For ZrSiS (P4/nmm), I searched for the strain along [100] under uniaxial stress that sets its mean nearest-neighbour distance to 2.6066 Å, within 0.0010 Å, using PBE in VASP. The settings available to me were limited to -0.8, 0, +0.8 and +1.6 %.

I started at 0 % and got 2.6130 Å. So far the value was too high. It is well established that stretching a crystal usually moves its atoms apart, so the next setting to try was −0.8 %, and it gave 2.6065 Å. That is close enough to the target of 2.6066 Å, so the search ends after two runs.